## Search among crystals of space group Cm for a target density

The search covers 12 crystals of space group Cm. Density is calculated successively with PBE in the unnamed plane-wave code until a value within 0.20 g/cm³ of 3.93 g/cm³ is found. Known values of mean atomic mass for all candidates:

```
candidate  mean atomic mass (u)
ZrH5                         16
Ga2TlBSb4                   105
MoH6                         15
ZnBe4Te                      38
Sn2PbS3                      90
AlIn2B2As                    59
NaAl2O3                      21
Zr2S3                        56
TaPtGe4                     111
B3As                         27
Al8N7                        21
Al3B2N5                      17
```

Earlier results for crystals of space group Cm show that those with a higher mean atomic mass mostly have a higher density. This guides the choice of candidates.

For Ga2TlBSb4, the first candidate, the calculation gives 6.09 g/cm³. Above target. A candidate with a lower mean atomic mass is taken: AlIn2B2As, mean atomic mass = 59 u, giving 4.93 g/cm³. The result exceeds the target. The next choice, ZnBe4Te, has a lower mean atomic mass of 38 u and gives 4.34 g/cm³. Since the value is above the target, B3As is chosen for its lower mean atomic mass (27 u). Result: 3.88 g/cm³. The result matches 3.93 g/cm³, so this crystal is the one sought. The search ends after four runs.